## Adjusting biaxial strain in the (0001) plane to reach a target mean nearest-neighbour distance for ZrTa5C6 (P-3m1)

Which biaxial strain in the (0001) plane gives ZrTa5C6 (P-3m1) a mean nearest-neighbour distance of 2.237 Å, within 0.002 Å? Each run is an r2SCAN calculation in VASP 6.6.1. Only the settings -3, -2, -1 and 0 % are open for runs.

Run 1 at −2 % yields 2.221 Å. So far the result is too low. Because stretching a crystal usually moves its atoms apart, the search moves to −1 %. The result there is 2.231 Å. From a linear estimate, the target lies at about −0.4 %. Running the nearest setting, 0 %: 2.242 Å. The target of 2.237 Å falls between the results of two adjacent settings, −1 % and 0 %. Both miss the tolerance, so the search stops without a match. The best available is 0 % at 2.242 Å. A linear estimate places the target at about −0.5 %.